For PtRh5B6 (R32), the biaxial strain in the (0001) plane is sought at which a mean nearest-neighbour distance of 2.100 Å is obtained, with a tolerance of 0.001 Å. All runs were carried out with MACE-MPA-0 in MACE 0.3.16. Runs are possible at -1, -0.5, 0, +0.5 and +1 % only, and no other settings were considered.

The search is started at 0 %, which yields 2.104 Å. A second run is required because the first value lies above the target and a single point does not indicate the direction. At +0.5 %, 2.100 Å is obtained. Since the deviation from 2.100 Å is within the tolerance, this setting was accepted and the search was terminated after two runs.